At which biaxial strain in the (100) plane does the density of GeSnPb3C3 (Pm) reach 8.23 g/cm³, within 0.02 g/cm³? We answer this with MACE-MPA-0 calculations in MACE. The search is limited to the settings -2, -1, 0, +1 and +2 %.

At 0 %, the first calculation yields 8.33 g/cm³.

The value so far is too high. Since stretching a crystal usually lowers its density, the search moves to +1 %, which gives 8.23 g/cm³. That is within the tolerance, which ends the search after two runs.